PBE+D3(BJ) calculations in GPAW are used to identify, among 16 point defects in crystals that contain selenium, a crystal whose change in volume per atom equals -1.00 % within 0.20 %. One candidate is calculated at a time.

The following table lists the candidates together with their distance to the site's neighbours, taken from earlier calculations.

```
candidate,crystal structure,defect,mean distance to neighbours (Å)
WTeSe,P3m1,"V-doped, cell of 36 atoms",2.51
ZrHfSe2S2,P3m1,"As-doped, +1% biaxial strain in the (0001) plane, cell of 24 atoms",2.66
Bi4Se3,R-3m,"Te-doped, +0.8% biaxial strain in the (0001) plane, cell of 28 atoms",3.17
PtSe2,CdI2 type,"Bi-doped, +1.6% biaxial strain in the (0001) plane, cell of 27 atoms",2.72
GaSe,R3m,"Cl-doped, −1% biaxial strain in the (0001) plane, cell of 28 atoms",2.55
Al2Se2BrCl,Pmm2,"O-doped, −1.2% biaxial strain in the (001) plane, cell of 24 atoms",1.75
Ga2Tl2TeSe3,P3m1,"Hg-doped, cell of 32 atoms",2.68
WMoSe3S,P3m1,"P-doped, −2% biaxial strain in the (0001) plane, cell of 24 atoms",2.42
WSeS,P3m1,"Cl-doped, cell of 36 atoms",2.48
Hf5Se2S8,P-3m1,"I-doped, cell of 45 atoms",2.95
In2SeS,P-6m2,"6.25% Si, +0.8% biaxial strain in the (0001) plane",2.44
Zr2Sn2SeS7,P3m1,"Al-doped, cell of 36 atoms",2.45
GaInSe2,P-6m2,25% Ge,2.53
Mo2TeSe2S,P3m1,"I-doped, cell of 24 atoms",2.74
BiSb3Te4Se2,Cm,"Pb-doped, cell of 30 atoms",3.15
W2Mo2SeS7,P3m1,"Sb-doped, cell of 48 atoms",2.76
```

Earlier results for point defects in crystals that contain selenium show that a larger distance to the site's neighbours mostly goes with a larger change in volume per atom, and this trend is used to guide the choice of candidates.

A value of 0.82 % is obtained for Te-doped Bi4Se3, the first candidate. Since this result is too high, a crystal with a smaller distance to the site's neighbours is selected next: Sb-doped W2Mo2SeS7, with 2.76 Å, which gives 1.20 %. Against the rule of thumb, Sb-doped W2Mo2SeS7 gives a value further from the target. The distance to the site's neighbours is therefore not the only relevant factor, and further candidates are examined. As the result is too high, P-doped WMoSe3S is calculated next, its distance to the site's neighbours of 2.42 Å being smaller. It yields -1.81 %. A straight line through the last two results places the target at a distance to the site's neighbours of about 2.51 Å. Of the remaining candidates, V-doped WTeSe (2.51 Å) lies closest and gives -0.47 %. The target is estimated at a distance to the site's neighbours of about 2.47 Å by a straight line through the last two points, and Cl-doped WSeS, with 2.48 Å, is the closest remaining choice. It gives -0.88 %. This crystal is therefore the one sought, and the search was ended after five runs.